Which of 14 crystals of space group P6_3/mcm that contain silicon has a lattice parameter c of 4.624 Å, within 0.040 Å? We calculate the lattice parameter c with PBEsol in VASP 6.6.1, one candidate at a time. Below we list the mean atomic mass of the candidates, known beforehand.

```
candidate  mean atomic mass (u)
Fe5Si3                       45
Ti3W2Si3                     74
Zr5Si3                       68
Zr5SiSn3                     93
Nb3W2Si3                     91
Hf3W2Si3                    123
Ti5Si3                       40
Ti5Si3C                      37
V5Si3                        42
Zr3W2Si3                     91
Nb5Si3                       69
Ta5Si3                      124
La5Si3                       97
Hf5Si3                      122
```

Earlier results for crystals of space group P6_3/mcm that contain silicon show that those with a higher mean atomic mass mostly have a larger lattice parameter c. We use this to guide the choice.

First we calculate Zr3W2Si3, which gives a lattice parameter c of 5.233 Å. Too high. A lower mean atomic mass should help, so we try Fe5Si3 (45 u) and get 4.622 Å. With this crystal the search is complete after two runs, since it is the one we are looking for.